### Search over strain along [001] under uniaxial stress for a target volume per atom of SrAgSF (P4/nmm)

Calculations with VASP at the PBEsol level are used to find the strain along [001] under uniaxial stress at which SrAgSF (P4/nmm) has a volume per atom of 18.099 Å³ ± 0.010 Å³. No runs are provided outside the set -3.6, -2.4, -1.2 and 0 %.

Run 1: 0 %, result 18.182 Å³. The current value is too high. Since stretching a crystal usually gives it more volume, the next setting is -1.2 %, which gives 18.101 Å³. This is within the tolerance, and the search ends.